I looked for a crystal with a minimum direct gap of 2.4 eV, within 0.2 eV, among 12 crystals of space group P3m1, working through them one at a time with SCAN in VASP.

Earlier calculations give the formation energy for every candidate, and I have collected these in the following table.

| candidate | formation energy (eV/atom) |
|---|---|
| La2LuYO6 | -3.80 |
| Mg2PCl | -1.26 |
| GaBPN | -0.51 |
| GaAlSb2 | -0.17 |
| Mg2PI | -0.97 |
| In3BN4 | 0.09 |
| AlB2PN2 | -0.75 |
| LuYO3 | -3.88 |
| Ga2BSbAs2 | -0.09 |
| Pb4Te3Se | -0.30 |
| Cd4SeS3 | -0.75 |
| GaAlAs2 | -0.48 |

Among crystals of space group P3m1, a higher formation energy has mostly gone with a smaller minimum direct gap in earlier results, which helped decide which candidate to try. The first candidate was Pb4Te3Se, with a minimum direct gap of 1.3 eV. The value fell short, so I went on to Mg2PCl, whose formation energy of -1.26 eV/atom is lower. It came out at 2.4 eV. This is therefore the crystal the search was meant to find, reached after two runs.